We sought, among 11 crystals that contain selenium, a crystal with a volume per atom of 24.1 Å³, within 0.3 Å³. The volume per atom was calculated for one candidate at a time with revPBE in the unnamed plane-wave code.

Known values of mean atomic mass for the candidates are collected in the table below.

| candidate | mean atomic mass (u) |
|---|---|
| BeSe (zinc blende) | 44.0 |
| SnSe (rock salt) | 98.8 |
| PbSe (rock salt) | 143.1 |
| CdSe (zinc blende) | 95.7 |
| ZnSe (zinc blende) | 72.2 |
| PbSe (CsCl type) | 143.1 |
| HgSe (zinc blende) | 139.8 |
| LaSe (rock salt) | 108.9 |
| CsSe2N (R-3m) | 76.2 |
| GeSe (rock salt) | 75.8 |
| TaSbSe (P4/mmm) | 127.2 |

The choice of the next candidate draws on earlier results for crystals that contain selenium, in which a higher mean atomic mass was mostly accompanied by a larger volume per atom.

The first candidate is PbSe (CsCl type), for which the volume per atom comes out at 27.8 Å³. As the result exceeds the target, we turned to LaSe, whose mean atomic mass is lower (108.9 u). The calculated value is 29.0 Å³. The result for LaSe moved away from the target, contrary to the rule of thumb, so the mean atomic mass is evidently not the only factor. As the result exceeds the target, we turned to ZnSe, whose mean atomic mass is lower (72.2 u). The calculated value is 24.2 Å³. The search thus ends with this crystal, whose value agrees with the target of 24.1 Å³ within the tolerance.